Finding the biaxial strain in the (010) plane at which Zn4Cd2SnPbTe8 (Pm) reaches a target mean nearest-neighbour distance

The question is at which biaxial strain in the (010) plane the mean nearest-neighbour distance of Zn4Cd2SnPbTe8 (Pm) reaches 2.726 Å, within 0.002 Å. This can be answered with calculations using PET-MAD-S 1.6 in UPET. Runs can be set up at -2.4, -1.2, 0, +1.2 and +2.4 %, but not at any setting other than these.

The first calculation is at 0 % and yields 2.719 Å.

So far the result is too low, and because stretching a crystal usually moves its atoms apart, the search moves to +1.2 %. That run gives 2.727 Å.

That is within tolerance of the target, so the search stops here.